Candidates are taken from 11 crystals of 5 elements and calculated one by one with SIESTA 5.4.2 at the WC level, until one has a minimum direct gap within 0.1 eV of 3.8 eV. Structure relaxation was carried out with r2SCAN prior to the calculations reported here. Mean atomic mass of the candidates, known in advance:

| candidate | mean atomic mass (u) |
|---|---|
| Sc4HfSi2GeO14 (Cm) | 32.3 |
| HfGa4Si2GeO14 (Cm) | 36.8 |
| ZrCuAgHgS4 (I-4) | 73.9 |
| HfAl4Si2GeO14 (Cm) | 29.1 |
| ZnCdSiGeO6 (R3) | 37.4 |
| CaZrHfPbO6 (F-43m) | 61.3 |
| LuScAlInO6 (R3) | 45.8 |
| HfIn4Si2GeO14 (Cm) | 45.0 |
| BaAlBO3F2 (P-62c) | 32.6 |
| SrCaZrHfO6 (F-43m) | 49.3 |
| BaCaZrHfO6 (F-43m) | 54.3 |

Earlier results for crystals of 5 elements show that those with a higher mean atomic mass mostly have a smaller minimum direct gap. This guides the choice of candidates. The first candidate is CaZrHfPbO6. Its minimum direct gap is 3.1 eV. Too low. Next candidate with a lower mean atomic mass: BaCaZrHfO6 (54.3 u), result 3.3 eV. Linear estimate from the last two results: mean atomic mass ≈ 36.8 u. Nearest remaining candidate: HfGa4Si2GeO14 (36.8 u), result 2.8 eV. With HfGa4Si2GeO14, the search moved away from the target, showing that mean atomic mass is not all that counts. Since the value is below the target, HfAl4Si2GeO14 is chosen for its lower mean atomic mass (29.1 u). Result: 3.8 eV. The result matches 3.8 eV, so this crystal is the one sought. The search ends after four runs.